# Selecting among crystals that contain oxygen by density

The aim is to find, among 10 crystals that contain oxygen, one whose density equals 2.79 g/cm³ within 0.30 g/cm³. Candidates are calculated one at a time with LDA, using VASP. For each candidate, the mean atomic mass is available in advance, as listed below.

```
candidate	structure	mean atomic mass (u)
CuO	P4/nmm	39.77
BaTiO3	cubic perovskite	46.64
HfO2	P2_1/c	70.16
MgZn2O3	P-3m1	33.84
BPO4	I-4	17.63
WO2	P4_2/mnm	71.95
CaTiO3	cubic perovskite	27.19
GaO	P6_3/mmc	42.86
TaO3	ReO3 type	57.24
In2O3	R-3c	55.53
```

Among crystals that contain oxygen, a higher mean atomic mass mostly goes with a higher density, according to earlier results. The search uses this trend.

For WO2, the first candidate, the density comes out as 11.04 g/cm³.

Being above the target, the result calls for a lower mean atomic mass. The next candidate, BPO4 at 17.63 u, gives 2.86 g/cm³.

This matches the target of 2.79 g/cm³, so the search ends with this crystal.